# Crystals that contain tin with a target formation energy: a computational search

We search 9 crystals that contain tin for a formation energy of -2.060 eV/atom, allowing a tolerance of 0.090 eV/atom. Each candidate is treated individually with SevenNet at the SevenNet-0 level.

The following table gives the known mean atomic mass for all candidates.

\begin{tabular}{lrr}
\hline
candidate & structure & mean atomic mass (u) \\
\hline
Si2GeSnO8 & P-4m2 & 31 \\
Si3Sn3N8 & C2 & 39 \\
SnSb & CsCl type & 120 \\
CoNi2Sn6 & P-3m1 & 99 \\
PrAlSn & I4\_1md & 96 \\
Cd4SiSnO8 & F-43m & 52 \\
GeSnS2O2 & Cmmm & 48 \\
CsTlSnF6 & P3m1 & 63 \\
Si4Ge3Sn3 & Imm2 & 69 \\
\hline
\end{tabular}

For crystals that contain tin, prior data suggest that the mean atomic mass and the formation energy rise together: a higher mean atomic mass mostly coincides with a higher formation energy. This relation is used to guide the search.

Calculation of the formation energy of Cd4SiSnO8, the first candidate, gives -1.487 eV/atom. With the result too high, Si2GeSnO8 is selected for its lower mean atomic mass (31 u). Its calculated value is -2.103 eV/atom. This crystal is therefore the one sought, and the search ends after two runs.